Solution: choosing among crystals of space group C2/m that contain tin by mean nearest-neighbour distance

Here the candidates are 10 crystals of space group C2/m that contain tin, and the target is a mean nearest-neighbour distance of 2.399 Å within 0.030 Å. We compute it with r2SCAN in the unnamed code for one crystal at a time. As a guide we use the mean atomic mass, known for all candidates and listed below.

| candidate | mean atomic mass (u) |
|---|---|
| Sr2HfSnO6 | 57 |
| Si3Sn | 51 |
| GeSn2Se4 | 89 |
| SiGeSn2O8 | 39 |
| CaCu2Sn2 | 81 |
| FeRu5Sn6 | 106 |
| VWSn2S8 | 61 |
| Ti5SnN6 | 37 |
| HgSn5Se6 | 106 |
| SnPb3 | 185 |

Among crystals of space group C2/m that contain tin, a higher mean atomic mass has so far mostly gone with a larger mean nearest-neighbour distance. This guides the choice of the next candidate.

The first calculation, for GeSn2Se4, gives 2.762 Å.

The value exceeds the target. Next is Si3Sn, with a lower mean atomic mass, namely 51 u. The calculation gives 2.411 Å.

So this is the crystal we were looking for.